### Finding the pressure that gives LiGa2Ir (Heusler) the wanted density

The question here is at which pressure the density of LiGa2Ir (Heusler) reaches 10.50 g/cm³, within 0.05 g/cm³. I answer it with calculations using PET-OMAD-S in UPET. For reference, the settings that can be run are 0, 3, 6, 9 and 12 GPa. Values in between cannot be computed directly.

The first run, at 0 GPa, gives 10.35 g/cm³. So far the result is too low. It is known that pressure raises the density. That points to 6 GPa as the next setting, and it gives 10.80 g/cm³.

A straight line through the last two runs reaches the target at about 2.0 GPa. The nearest available setting is 3 GPa, which gives 10.58 g/cm³. The search ends without a match. The target of 10.50 g/cm³ lies between the results of 0 GPa and 3 GPa, which are neighbours among the available settings, yet both fall outside the tolerance. 3 GPa comes closest, at 10.58 g/cm³. Interpolating linearly between the two gives about 2.0 GPa for the target.